We wish to know the pressure at which the volume per atom of MgAg (CsCl type) comes to 16.2 Å³, give or take 0.1 Å³. Calculations with r2SCAN, carried out in the unnamed plane-wave code, will settle the question. Only the settings 0, 5, 10 and 15 GPa can be computed. Intermediate values are not available.

Starting at 0 GPa, the result is 18.0 Å³.

As the current value is too high and pressure lowers the volume per atom, the search moves to 10 GPa. This gives 16.2 Å³. This lies within the tolerance, so we are finished after two runs.